Calculations with r2SCAN+rVV10 in the unnamed plane-wave code are used to find the biaxial strain in the (001) plane for which Ge2SnN4 (Imma) attains a band gap of 1.6 eV, to within 0.1 eV. The settings considered here are restricted to -2, -1, 0, +1 and +2 %.

A first calculation at 0 % gives 1.2 eV. As the value lies below the target and one run alone does not indicate the trend, +1 % is tried next, giving 1.1 eV. The direction of the previous step was incorrect. At -1 %, on the other side, 1.4 eV is obtained. From a straight line through the two most recent results, the target is expected at about -2.3 %. The run is made at -2 %, the nearest available setting, and gives 1.6 eV. With this value, the target of 1.6 eV is met within the tolerance, so the search was ended after four runs.